The aim is to find the biaxial strain in the (001) plane at which Zr3HfO8 (P-42m) has a density of 6.79 g/cm³, to within 0.02 g/cm³. The runs use PET-OMat-S in UPET. We can only run the calculations at -1, 0, +1 and +2 %.

We start at 0 % and get 7.00 g/cm³. The current value is too high. From physics, stretching a crystal usually lowers its density. That points us to +2 %, and the run gives 6.78 g/cm³.

That is within the tolerance, and the search ends after two runs. Interpolation between the runs puts the exact value of 6.79 g/cm³ at roughly +1.91 %.